The task was to determine at which share of Ge replaced by Sn Si7Ge3C2 (Cm) has a shear modulus of 34.3 GPa to within 4.0 GPa. I answered it with PET-OMat-S runs in UPET 0.3.1. Only the settings 0, 33.3, 66.7 and 100 % are open to me for calculations.

I started at 0 % and obtained 64.9 GPa. I started at the end of the available range and got a value that was too high. That leaves only the settings on one side, and I continued with 66.7 %, which gave 45.8 GPa.

I continued in the same direction to 100 %, since the previous step had not gone far enough. It gave 24.4 GPa. I found no setting that gives 34.3 GPa within the tolerance. The settings 66.7 % and 100 % are adjacent, and their results lie on either side of the target without reaching it. Of the two, 100 % comes closest with 24.4 GPa. Interpolating linearly, the target would be reached at about 85 %.